Aim of these runs: find the volume per atom at which the pressure of Pb (fcc) comes to -2.8 GPa within 0.2 GPa. Method: revPBE+D3(BJ), program: VASP 6.6.1. I can only run the calculations at 29.111, 30.323, 31.535 and 32.142 Å³.

Run 1, at 30.323 Å³, gives -0.6 GPa.

A smaller volume means a higher pressure. With the current value too high, that points me to 31.535 Å³, and the run there gives -2.2 GPa.

Drawing a straight line through the last two results, I expect the target near 31.99 Å³. I run the closest setting, 32.142 Å³, and get -2.8 GPa.

This is close enough to -2.8 GPa, and the search ends.